The question was which of 11 crystals that contain caesium would give a volume per atom of 19.92 Å³, with a tolerance of 1.00 Å³. Candidates were calculated one after the other with r2SCAN in VASP. The following table lists the mean atomic mass, already known for each candidate.

| candidate | mean atomic mass (u) |
|---|---|
| CsKBr2 (P-3m1) | 82.95 |
| Cs3CoBr5 (I4/mcm) | 95.24 |
| CsKGeH6O6 (R3) | 23.11 |
| CsRbSnI5Cl (Imm2) | 111.89 |
| Cs2LiLaCl6 (Fm-3m) | 62.44 |
| Cs2LiLaF6 (Fm-3m) | 52.57 |
| Cs2Rb2Au7Sn2 (R3m) | 157.92 |
| Cs2PtBr6 (Fm-3m) | 104.48 |
| Cs2GeSnBr6 (P4/mmm) | 93.66 |
| Cs2Sn2BrCl5 (I4/mmm) | 76.04 |
| Cs3CuO (P6_3/mmc) | 95.66 |

Earlier results for crystals that contain caesium showed that those with a higher mean atomic mass mostly had a larger volume per atom, and this guided the choice of candidates.

The first candidate was Cs2PtBr6, whose volume per atom came out at 34.98 Å³. Because the last result was too high, Cs2LiLaF6, with a lower mean atomic mass of 52.57 u, was calculated next and gave 17.93 Å³. Drawing a straight line through the last two results gave a mean atomic mass of about 58.63 u for the target. We chose Cs2LiLaCl6, whose mean atomic mass of 62.44 u was nearest among those left, and obtained 30.66 Å³. After three runs, the search was stopped. The results and the search rule placed the mean atomic mass of the wanted crystal between 52.57 u and 62.44 u, and no remaining candidate had a value there. Of the crystals computed, Cs2LiLaF6 came closest, with 17.93 Å³ against the target of 19.92 Å³.